Screening crystals that contain molybdenum for a wanted minimum direct gap

Among 13 crystals that contain molybdenum, the goal is a minimum direct gap of 1.79 eV, within 0.03 eV. Candidates are calculated individually with LDA using Quantum ESPRESSO. For the structures themselves, a relaxation with PBE+D3(BJ) was done first, and these calculations start from it. For each candidate, the known mean atomic mass is given in the following table.

```
candidate         mean atomic mass (u)
Mo2Se3S (P3m1)                   76.81
Mo2TeSe3 (P3m1)                  92.74
MoTeS (Cm)                       85.20
Mo4TeSe7 (Pm)                    88.68
Mo2Te3Se (P3m1)                 108.95
WMo3TeSe7 (P3m1)                 96.01
WMoTe2Se2 (P3m1)                115.49
MoTeSe (Cm)                     100.84
W3MoS8 (P-6m2)                   75.33
MoTeSe (P6_3mc)                 100.84
W3MoSe8 (Pmm2)                  106.60
MoS2 (R3m)                       53.36
MoSeS (R3m)                      68.99
```

In crystals that contain molybdenum, the mean atomic mass and minimum direct gap have tended to move in opposite directions in earlier results: a higher mean atomic mass mostly means a smaller minimum direct gap. That guides the search.

Starting with MoSeS, the calculated minimum direct gap is 1.67 eV. This is too low. Going to a lower mean atomic mass leads to MoS2, at 53.36 u, which gives 1.78 eV. So this is the one, and the search ends after two runs.